The question here is at which pressure the density of CuHgAs (P4/nmm) reaches 10.267 g/cm³, within 0.040 g/cm³. We answer it with r2SCAN calculations in the unnamed plane-wave code. The list of possible settings is short: 0, 1.5, 3 and 6 GPa. Nothing outside that list can be run.

We begin at 0 GPa, which gives 10.144 g/cm³. Here the physics tells us where to go: pressure raises the density. Our value is too low, so we step to 3 GPa and get 10.533 g/cm³. If we draw a straight line through the last two points, it hits the target near 0.9 GPa. So we run at 1.5 GPa, the closest available setting, and get 10.353 g/cm³. No setting hits the target here. The neighbours 0 GPa and 1.5 GPa bracket 10.267 g/cm³, yet both miss by more than the tolerance. The nearest result comes from 1.5 GPa, at 10.353 g/cm³, and a straight line between the two puts the crossing near 0.9 GPa.